Searching crystals that contain bismuth for a wanted mean nearest-neighbour distance

We search 13 crystals that contain bismuth for one with a mean nearest-neighbour distance of 2.73 Å, allowing 0.04 Å either way. Each candidate is calculated on its own, with r2SCAN in VASP 6.6.1. For every candidate, the mean atomic mass is known in advance:

```
candidate      structure  mean atomic mass (u)
In2BiN            P4/nmm                 113.2
PtBiSb                R3                 175.3
GaBi         zinc blende                 139.4
In2BiSe4          P4/nnc                 107.8
SrMg2Bi2           P-3m1                 110.8
InCoAuBi          Pmn2_1                 144.9
LuBi2BrO4         P4/mmm                  92.1
BiF3           ReO3 type                  66.5
CsRe2BiO8          P-3m1                  70.2
GaBiSeO6            P312                  50.4
Be3AlBi2P          P-6m2                  71.9
HfZnBi              Pmmn                 151.0
Cs3BiAs2F18          P-3                  45.8
```

Earlier results for crystals that contain bismuth show that those with a higher mean atomic mass mostly have a larger mean nearest-neighbour distance. We use this to guide our choice.

For BiF3, the first one we try, the mean nearest-neighbour distance is 2.26 Å. To bring the value up, we go to a crystal with a higher mean atomic mass: In2BiN, at 113.2 u. This gives 2.48 Å. The linear estimate from the last two results is a mean atomic mass of about 166.3 u. Among those left, PtBiSb is nearest at 175.3 u, and its result is 2.73 Å. We have found our crystal, so the search is finished.